A search among films that contain scandium for a given electron affinity: progress report

Among 14 films that contain scandium, we want one with an electron affinity of 2.517 eV, accepting a deviation of up to 0.100 eV. The candidates are run one by one with PBEsol in VASP 6.6.1. Below are the values of band gap for all candidates, as obtained in earlier calculations.

| candidate | crystal structure | film | band gap (eV) |
|---|---|---|---|
| Sc2Al5Ga3N10(11-20) | – | 8 Å, Sc at the surface | 2.3 |
| Sc3AlN4(010) | C2/m | 4.6 Å | 0.3 |
| Sc3AlInN5(110) | I4mm | 6.7 Å | 1.0 |
| Sc3C2F(11-20) | P-3m1 | 8.3 Å | 0.3 |
| Sc2GeTe4(100) | I-4m2 | 5.8 Å | 0.7 |
| ScAlGaN3(010) | Imm2 | 8.7 Å | 1.8 |
| Ba3Sc2O6(101) | I4/mmm | 8.1 Å | 2.8 |
| Sc4AlInN6(010) | C2/m | 14.1 Å | 0.5 |
| ScAlCu2O4(010) | C2/m | 6.1 Å | 2.0 |
| Sc2GaInO6(10-10) | P-3m1 | 5.8 Å | 1.4 |
| ScGa2InN4(11-20) | P3m1 | 5.0 Å | 1.0 |
| ScAlN2(110) | P4/mmm | 10.7 Å | 1.2 |
| Y2ScAlO6(11-20) | P-6m2 | 5.3 Å | 3.0 |
| YSc2AlN4(010) | Cm | 7.9 Å | 0.4 |

We let earlier results guide the search. For films that contain scandium, those with a larger band gap have mostly shown a smaller electron affinity. The search begins with Sc4AlInN6(010), with an electron affinity of 2.956 eV. Too high. We therefore moved to a larger band gap and took ScGa2InN4(11-20), with 1.0 eV. It yields 3.859 eV. The result for ScGa2InN4(11-20) moved away from the target, against the rule of thumb, so the band gap is not all that counts. Since the value is too high, we picked Sc2Al5Ga3N10(11-20), which has a larger band gap of 2.3 eV. The result is 2.078 eV. From a linear estimate through the last two points, the target corresponds to a band gap near 2.0 eV. The closest candidate left is ScAlCu2O4(010), at 2.0 eV, which yields 2.571 eV. With this value inside the tolerance, the search is complete and this crystal is the answer.